In this example, the question is which of 13 crystals of space group Fmm2 has a mean nearest-neighbour distance of 2.7291 Å, within 0.0300 Å. We calculate the mean nearest-neighbour distance for one candidate at a time, using PBE in GPAW 26.7.0. As a starting point, the known mean atomic mass of every candidate is listed in the table below.

| candidate | mean atomic mass (u) |
|---|---|
| K2Au2I3Br3 | 109.3 |
| AlGaIn2As4 | 78.3 |
| K2Au2I3F3 | 91.0 |
| ZrSi3O8 | 25.3 |
| MnCoNi2B2 | 42.1 |
| K2Au2I3Cl3 | 95.9 |
| KNaPdF4 | 34.9 |
| Cs2Au2Br3Cl3 | 100.6 |
| K2ReI3Cl3 | 83.5 |
| Cs2Cu2IBr5 | 91.9 |
| Si9GeSn2 | 46.9 |
| Hf2Si2Ge3C | 80.4 |
| W3GePb5 | 184.5 |

Since earlier results for crystals of space group Fmm2 show that a higher mean atomic mass mostly comes with a larger mean nearest-neighbour distance, the mean atomic mass gives us a hint about where to look.

To start, we calculate AlGaIn2As4 and obtain 2.5321 Å. That falls short, so the next candidate is Cs2Au2Br3Cl3, with a higher mean atomic mass of 100.6 u. Its result is 2.7205 Å. This is the crystal we were looking for, so the search is finished.